The aim was to find the strain along [110] under uniaxial stress at which the Fermi velocity of ScS (rock salt) reached 7.36 ×10⁵ m/s, within 0.01 ×10⁵ m/s. This was answered with r2SCAN calculations in the unnamed plane-wave code. Only the settings 0, +0.75, +1.5 and +2.25 % were available for the runs.

A first run at +1.5 % gave 7.38 ×10⁵ m/s.

Too high so far. One run alone could not show the direction, and a second was made at +0.75 %, with 7.44 ×10⁵ m/s.

The last step had gone the wrong way, so the next run was made on the other side, at +2.25 %. It gave 7.33 ×10⁵ m/s.

Neither +1.5 % nor +2.25 %, adjacent among the available settings, gave a result within the tolerance, although 7.36 ×10⁵ m/s lay between their results. Interpolating linearly between the two suggested about +1.80 %. The better result came from +1.5 %, with 7.38 ×10⁵ m/s.